Using MACE-MPA-0 in MACE, we look for the biaxial strain in the (10-10) plane that brings the mean nearest-neighbour distance of KIn9Co2 (P6/mmm) to 2.819 Å, with a tolerance of 0.002 Å. The available settings are limited to -3, -1.5, 0, +1.5 and +3 %.

Starting at 0 %, the result is 2.833 Å. Our current value is too high, and stretching a crystal usually moves its atoms apart. The search therefore moves to -3 %, which gives 2.805 Å. A linear estimate from the last two runs points to about -1.5 %. The nearest setting we can use is -1.5 %, and it gives 2.818 Å. The result falls within the tolerance, so the search is finished after three runs.